Step by step: reaching a chosen density in SiGe2Pb (P-4m2) by changing the biaxial strain in the (001) plane

Using rev-vdW-DF2 in VASP 6.6.1, we calculate the density of SiGe2Pb (P-4m2) at several settings of the biaxial strain in the (001) plane, looking for the one that gives 5.83 g/cm³ within 0.01 g/cm³. Runs are available at -1, -0.5, 0, +0.5 and +1 % and at no other settings.

Our starting point is 0 %, which gives 5.86 g/cm³.

The result is too high, and stretching a crystal usually lowers its density. Following that, we choose +1 % for the next run and obtain 5.80 g/cm³.

The straight line through our last two points crosses the target near +0.50 %. Running at +0.5 %, the closest setting, gives 5.83 g/cm³.

This result is close enough to the target, so the search stops after three runs.